Which of 12 crystals of space group Imm2 has a minimum direct gap of 0.601 eV, within 0.040 eV? The minimum direct gap is calculated for one candidate at a time with LDA (VWN) in FLEUR MaX-R8.1. The geometries were not optimised in these runs but taken from relaxations performed with PBEsol.

The candidates and their mean atomic mass, which is already known, are given below.

```
candidate   mean atomic mass (u)
ZnCd2SeS2                   72.2
AlIn2AsP2                   65.6
Zn3Hg2SeS4                  80.5
TaNbN2                      75.5
YScGaN3                     40.9
YScAlN3                     33.8
YScInN3                     48.5
MgCd2SeS2                   65.4
AlB2As3                     45.6
Al2GaAs2P                   50.8
AlB2Sb3                     69.0
Al2GaSb3                    81.5
```

Earlier results for crystals of space group Imm2 show that those with a higher mean atomic mass mostly have a smaller minimum direct gap. This relation guides the choice of the next candidate.

Calculation begins with YScInN3, which gives 1.429 eV. Since the value exceeds the target, the next candidate has a higher mean atomic mass. This is Zn3Hg2SeS4 (80.5 u), which yields 0.340 eV. From the last two results, a straight line indicates a mean atomic mass of roughly 72.8 u. ZnCd2SeS2, whose mean atomic mass of 72.2 u is nearest among those left, gives 0.891 eV. On a linear estimate from the last two results, a mean atomic mass of roughly 76.6 u is required. The nearest remaining candidate is TaNbN2, at 75.5 u, which yields 0.627 eV. This is the crystal that was sought, and the search ends here.